Question: at which strain along [110] under uniaxial stress does the static permittivity of MgSe (rock salt) reach 20.2, within 0.1? Calculations with PBE in the unnamed plane-wave code answer it. Runs are possible only at the following settings: -0.75, 0, +0.75 and +1.5 %.

First run: 0 %, giving 19.7. This is too low, and one run does not show which way to go. A second run at +0.75 % gives 20.2. That is within the tolerance. The search stops here, after two runs.